We want to find, among 10 elemental crystals, one with an elastic constant C11 of 1099 GPa (within 20 GPa). Each candidate is calculated in turn using r2SCAN in the unnamed code.

The table below lists the volume per atom of each candidate, as known from earlier calculations.

```
candidate	structure	volume per atom (Å³)
Ru	bcc	13.93
In	fcc	26.35
Tc	fcc	14.29
Hf	P6/mmm	22.05
Cu	fcc	11.43
Ga	fcc	17.85
Ti	fcc	17.36
Ag	fcc	17.29
C	diamond	5.64
Li	bcc	21.04
```

Among elemental crystals, the earlier results show a trend: a larger volume per atom mostly comes with a lower elastic constant C11. This tells us where to look.

1. First up is Ru, and its elastic constant C11 is 58 GPa.
2. That is too low, so the next candidate should have a smaller volume per atom: C, with 5.64 Å³. It gives 1112 GPa.

So this is the one, and the search ends after two runs.